### Choosing the biaxial strain in the (001) plane that gives HfC (rock salt) a target volume per atom

The volume per atom of HfC (rock salt) is to be brought to 12.40 Å³, within 0.02 Å³, by choosing the biaxial strain in the (001) plane. Calculations use PBE in VASP. Only the settings -2.4, -1.6, -0.8 and 0 % are available for calculation.

The search starts at 0 %, which gives 12.54 Å³. The last result was too high. The relevant physical fact is that stretching a crystal usually gives it more volume. Accordingly, -0.8 % was chosen next. This run gave 12.39 Å³. The target is met within the tolerance. The search ends with this run.